It is asked which of 10 crystals that contain aluminium has a band gap of 0.886 eV, within 0.200 eV. The band gap is calculated with PBEsol in SIESTA for one candidate at a time. The geometries had been obtained in advance by relaxation with PBE.

The candidates are listed below together with their mean atomic mass, which is already known.

| candidate | structure | mean atomic mass (u) |
|---|---|---|
| TiNbAl2Ru4 | P4/mmm | 74.9 |
| Ti2V2AlN3 | P6_3mc | 33.3 |
| Al5As4P | R3m | 46.6 |
| Zr2HfAl3Ni3 | Amm2 | 68.7 |
| ScAlO3 | C2/m | 24.0 |
| Al6Sb2As3P | P3m1 | 55.1 |
| AlCu3 | Pmmn | 54.4 |
| YAl2BiO6 | R32 | 44.8 |
| Al2Cu2TeSe3 | C2 | 68.2 |
| ScAlO3 | R3c | 24.0 |

The choice is guided by a trend seen in earlier results for crystals that contain aluminium: among them, a higher mean atomic mass mostly goes with a smaller band gap. The search begins with ScAlO3 (R3c), and its band gap is found to be 4.643 eV. Since the value exceeds the target, a candidate with a higher mean atomic mass is chosen, namely Al2Cu2TeSe3 (68.2 u). The calculation yields 0.926 eV. Since this value lies within the tolerance, the crystal is identified as the one that was sought, two runs having been made in all.